For WMoTe2Se2 (P-6m2), the biaxial strain in the (0001) plane is sought at which the minimum direct gap comes to 0.24 eV (within 0.01 eV). The runs use r2SCAN+D3(BJ) in VASP. Only the settings -0.75, 0, +0.75 and +1.5 % are available for runs.

Starting at 0 %, the result is 0.39 eV.

This is too high, and one run does not show which way to go. A second run at -0.75 % gives 0.48 eV.

The last two runs give a linear estimate of about +1.25 %. At +1.5 %, the nearest available setting, the result is 0.24 eV.

This matches the target of 0.24 eV within the tolerance, so the search ends after three runs.